The task is to find, among 12 crystals of space group R-3m, a crystal whose elastic constant C12 is 36 GPa to within 5 GPa. The elastic constant C12 is computed with PET-OMAD-S in UPET 0.3.1, one crystal after another. The volume per atom of every candidate is already known from previous calculations. The values are collected here:

```
candidate  volume per atom (Å³)
LiBiSe2                  23.345
LaCuO2                   18.006
RbLuS2                   25.429
Bi                       34.411
Nb5Al2C3                 13.705
K4HgP2                   34.729
Nb2WMo2                  16.221
Rb4HgP2                  38.790
Y6ScGaN8                 13.259
Zr3Hf2C5                 12.533
CuInS2                   22.418
Cs4HgP2                  42.888
```

What we know from crystals of space group R-3m is that a larger volume per atom tends to come with a lower elastic constant C12. The choice of candidates follows from this. For RbLuS2, the first crystal we calculate, the elastic constant C12 is 24 GPa. The result is below target, so LiBiSe2, with a smaller volume per atom of 23.345 Å³, is next. It gives 25 GPa. As the value falls short of the target, the next candidate is chosen with a smaller volume per atom. This is CuInS2 (22.418 Å³), which yields 35 GPa. So this is the crystal we were looking for.